Density of states near the Fermi level of TiCoSi (P-62m) as a function of strain along [0001] under uniaxial stress

The aim is to find the strain along [0001] under uniaxial stress at which TiCoSi (P-62m) has a density of states near the Fermi level of 0.686 states/eV per atom to within 0.004 states/eV per atom. Each run is a PBEsol calculation in GPAW. Only -1.5, -0.75, 0, +0.75 and +1.5 % can be used as settings for the runs.

The search begins at −0.75 %, with a result of 0.752 states/eV per atom. The result is above the target. A run at −1.5 % shows which way to move, giving 0.787 states/eV per atom. A linear estimate from the last two points gives about +0.66 %. The closest setting available, +0.75 %, gives 0.699 states/eV per atom. The last step did not go far enough. Continuing in the same direction to +1.5 % yields 0.679 states/eV per atom. No available setting reaches the target of 0.686 states/eV per atom within the tolerance. The target lies between the results at the neighbouring settings +0.75 % and +1.5 %, but neither is close enough. The closest is +1.5 %, with 0.679 states/eV per atom. A straight line between the two results reaches 0.686 states/eV per atom at about +1.24 %.